Screening of films with (010) faces for a chosen density of states near the Fermi level

The question here is which of 12 films with (010) faces has a density of states near the Fermi level of 0.477 states/eV per atom, within 0.020 states/eV per atom. I calculated the density of states near the Fermi level for one candidate at a time with PBE in VASP. The mean nearest-neighbour distance of each candidate is known from earlier calculations and is listed in the following table.

| candidate | crystal structure | film | mean nearest-neighbour distance (Å) |
|---|---|---|---|
| RhRu3(010) | Pmmn | 6.5 Å | 2.603 |
| Nb2WCN2(010) | Amm2 | 8.9 Å | 2.161 |
| Ga3Sn(010) | Cm | 10.5 Å | 2.591 |
| Ni3P2Cl2(010) | C2/m | 7.9 Å | 2.194 |
| Fe3Co2Ni(010) | Cmmm | 17.5 Å | 2.439 |
| Al2Mo(010) | Cmmm | 18.2 Å | 2.636 |
| Ta2Nb3N5(010) | Amm2 | 7.4 Å | 2.144 |
| Ni2Ge(010) | Pnma | 7.7 Å | 2.386 |
| Zr2NiP(010) | P2_1/m | 7.3 Å | 2.456 |
| Ba2InBi(010) | Amm2 | 8.0 Å | 3.353 |
| Sr2CuO3(010) | Immm | 4.0 Å | 2.091 |
| Hf2TiN3(010) | Immm | 6.7 Å | 2.160 |

Earlier results for films with (010) faces show that those with a larger mean nearest-neighbour distance mostly have a higher density of states near the Fermi level, and I used this to guide the choice.

1. I began with Al2Mo(010), which gave 0.824 states/eV per atom.
2. To bring the value down, I chose Ni3P2Cl2(010), whose mean nearest-neighbour distance is smaller at 2.194 Å. Its result was 0.394 states/eV per atom.
3. From the last two results, a linear estimate pointed to a mean nearest-neighbour distance of about 2.279 Å. Among the remaining candidates, Ni2Ge(010) was closest, with 2.386 Å, and its result was 0.660 states/eV per atom.

The search ended without a match. From the results so far and the rule that guided the search, the wanted crystal should have a mean nearest-neighbour distance between 2.194 Å and 2.386 Å, yet none of the untried candidates falls in that range. The closest result was that of Ni3P2Cl2(010), at 0.394 states/eV per atom.